The task is to find, among 11 films with (11-20) faces, a crystal with a surface energy of 1.8 J/m² within 0.1 J/m². We use EAM in LAMMPS and treat the candidates one by one.

Earlier calculations give the mean nearest-neighbour distance of each candidate, as the following table lists.

<table>
<tr><th>candidate</th><th>crystal structure</th><th>film</th><th>mean nearest-neighbour distance (Å)</th></tr>
<tr><td>AgAu(11-20)</td><td>WC type</td><td>7.3 Å</td><td>2.7472</td></tr>
<tr><td>Ni2Cu5(11-20)</td><td>R-3m</td><td>3.8 Å</td><td>2.4942</td></tr>
<tr><td>Al7Ni(11-20)</td><td>P-6m2</td><td>4.2 Å</td><td>2.6863</td></tr>
<tr><td>PdPt(11-20)</td><td>R-3m</td><td>5.6 Å</td><td>2.6171</td></tr>
<tr><td>NiAg(11-20)</td><td>WC type</td><td>8.1 Å</td><td>2.5412</td></tr>
<tr><td>Al5Ni2(11-20)</td><td>R-3m</td><td>5.7 Å</td><td>2.5100</td></tr>
<tr><td>Ni(11-20)</td><td>hcp</td><td>6.1 Å</td><td>2.4515</td></tr>
<tr><td>CoCu2(11-20)</td><td>CdI2 type</td><td>6.2 Å</td><td>2.4848</td></tr>
<tr><td>AuPd(11-20)</td><td>R-3m</td><td>8.6 Å</td><td>2.7010</td></tr>
<tr><td>TiAl4(11-20)</td><td>R-3m</td><td>8.8 Å</td><td>2.7451</td></tr>
<tr><td>AgPt(11-20)</td><td>WC type</td><td>8.4 Å</td><td>2.6394</td></tr>
</table>

The choice of the next candidate follows a trend seen in earlier results for films with (11-20) faces: a larger mean nearest-neighbour distance mostly comes with a lower surface energy. We take NiAg(11-20) first and obtain a surface energy of 1.2 J/m². The value lies below the target. We therefore choose Ni(11-20), with a smaller mean nearest-neighbour distance of 2.4515 Å, and obtain 2.0 J/m². The last two results, joined by a straight line, point to a mean nearest-neighbour distance of about 2.4739 Å. Of the candidates left, CoCu2(11-20) (2.4848 Å) comes closest, and its calculation returns 1.9 J/m². This crystal matches the target 1.8 J/m² and ends the search after three runs.